At which pressure does the change in volume per atom of LaB6 (Pm-3m) come to -3.9 %, within 0.2 %? I settle this with PBEsol calculations in VASP 6.6.1. I can run the calculations only at the following settings: 2.5, 5, 7.5 and 10 GPa.

I start at 10 GPa. The result is -4.9 %.

5 GPa is my second choice: the first run sat at one end of the available settings and returned a value that was too low, so the remaining options all lie on one side. The run with 5 GPa gives -2.6 %.

A straight line through the last two runs reaches the target at about 7.8 GPa. The nearest available setting is 7.5 GPa, which gives -3.8 %.

With this the target is met, and I close the search after three runs.